# Tuning the mean nearest-neighbour distance of ZnCdTe2 (P-4m2) through the share of Zn replaced by Mg

My goal was a mean nearest-neighbour distance of 2.7143 Å for ZnCdTe2 (P-4m2), within 0.0080 Å, by adjusting the share of Zn replaced by Mg. I did the calculations in GPAW at the PBEsol level. I can't choose the setting freely. The runs can be done at 0, 25, 50, 75 and 100 % and at no other values.

I started at 0 % and got 2.6781 Å. The value from my first run was too low, and that run had used the last setting available in that direction. That left one side only, so I tried 50 % and got 2.6992 Å. A linear estimate from the two latest runs gives about 86 %. The nearest available setting is 75 %, and there the result was 2.7392 Å. I could not find a setting within the tolerance. The target, 2.7143 Å, lies between what I got for 50 % and for 75 %, which are next to each other in the list. 50 % is closer, with 2.6992 Å, and linear interpolation suggests the target would be reached near 59 %.